Finding a crystal with the wanted longitudinal speed of sound among crystals of two elements

The question: which of 10 crystals of two elements has a longitudinal speed of sound of 3.16 km/s, within 0.10 km/s? We calculate the longitudinal speed of sound with PET-OMAD-S in UPET, one candidate at a time. Earlier calculations give us the mean nearest-neighbour distance of every candidate, listed below.

```
candidate   structure  mean nearest-neighbour distance (Å)
Ba2Sb          I4/mmm                               3.5299
Ag3As      Cu3Au type                               2.8866
IrSb3            Im-3                               2.6219
CdTe        rock salt                               2.9970
Pd3Sn      Cu3Au type                               2.8087
AuSb4            C2/c                               2.7952
AgCl        rock salt                               2.7230
VMo3            Fm-3m                               2.6731
SrCa           P4/mmm                               4.0146
SiGe            P-6m2                               2.3855
```

Earlier results for crystals of two elements show that those with a larger mean nearest-neighbour distance mostly have a lower longitudinal speed of sound. We use this to guide the choice. The first candidate, IrSb3, comes out at 4.36 km/s. The value is too high. Going to a larger mean nearest-neighbour distance, the next candidate is CdTe at 2.9970 Å, giving 3.22 km/s. So this is the crystal we wanted, and the search ends here.